## PdPtSn8 (C222): strain along [100] under uniaxial stress needed for a given mean nearest-neighbour distance

Target: a mean nearest-neighbour distance of 2.815 Å (within 0.002 Å) for PdPtSn8 (C222). The strain along [100] under uniaxial stress is varied and each setting is calculated with r2SCAN in VASP. The entries for this crystal cover -1.5, 0, +1.5 and +3 % and no other settings.

The search begins at 0 % with a result of 2.798 Å. So far the value is too low. It is known that stretching a crystal usually moves its atoms apart. Accordingly +1.5 % is tried next and yields 2.808 Å.

A linear estimate through the last two points gives about +2.6 %, so the next run is at +3 %. It yields 2.820 Å. The target of 2.815 Å lies between the results for +1.5 % and +3 %, which are neighbouring settings, but neither result is within the tolerance. The closest is +3 %, with 2.820 Å. A straight line between the two results reaches the target at about +2.4 %.